## Finding the biaxial strain in the (100) plane that gives ZrTi3O8 (P2/m) the required strain normal to the plane

Target: a strain normal to the plane of -3.638 % for ZrTi3O8 (P2/m), within 0.400 %. Setting varied: biaxial strain in the (100) plane. Method: PET-OMAD-S in UPET. For this question, the choice is limited to -3, -1.5, +1.5 and +3 %, since those are the only settings at which runs are possible.

We start at +1.5 %. This gives -1.893 %.
At this point the result is too high. It is known that a crystal that is stretched in a plane usually gets thinner across it. Following that, the next run uses +3 %, and the value there is -3.676 %.
This is acceptably close to the target of -3.638 %, so the search is complete.